## Matching a target volume per atom in Se (P3_121) by varying the isotropic strain

For Se (P3_121), a volume per atom of 32.0 Å³ is wanted, within 0.3 Å³. The isotropic strain that gives it is found from r2SCAN calculations in the unnamed plane-wave code. Runs are possible only at -1.55, -0.33, 0, +0.66, +2.86 and +4.95 %.

At 0 %, a first value of 29.2 Å³ is obtained. +4.95 % is chosen next. The reason is that the current value is too low and a stretched lattice has more volume per atom. The run at +4.95 % gives 33.8 Å³.

From a linear estimate, the target is expected near +3.01 %. So +2.86 % is used, as the closest setting. The result is 31.8 Å³. This is within the tolerance, and the search ends.